Task: search 15 crystals that contain arsenic for a minimum direct gap of 4.71 eV within 0.10 eV, running HSE06@PBE in GPAW 26.7.0 for one candidate at a time. Before these calculations, the crystal structures were relaxed with PBE.

Each candidate's mean atomic mass is available from the start:

| candidate | mean atomic mass (u) |
|---|---|
| Ga2In3As2P3 (Imm2) | 72.67 |
| BaMg2As2 (P-3m1) | 67.16 |
| Al4SbAs3 (Cm) | 56.81 |
| KAg2AsO4 (I-42m) | 49.22 |
| SrNbAsO6 (P312) | 39.05 |
| Li2BiAsCl12 (P-1) | 45.20 |
| Al3GaSbAs2P (Amm2) | 56.66 |
| Al4Ga4As3P5 (Cm) | 47.90 |
| BaCaLuAsO6 (F-43m) | 52.33 |
| Li2NbAsO6 (R3) | 27.77 |
| Al4AsP3 (P-43m) | 34.47 |
| Ga3InAsP3 (Cm) | 61.48 |
| KAs4BrO6 (P6/mmm) | 42.89 |
| Al2GaAs2P (I-4m2) | 50.75 |
| Al6As5P (Cm) | 47.29 |

Use the trend found earlier for crystals that contain arsenic: a higher mean atomic mass mostly means a smaller minimum direct gap.

The first candidate is Al4AsP3, with a minimum direct gap of 2.00 eV. This is too low, so a crystal with a lower mean atomic mass comes next: Li2NbAsO6, with a mean atomic mass of 27.77 u. It gives 4.67 eV. Its value matches 4.71 eV within the tolerance, so this is the crystal looked for.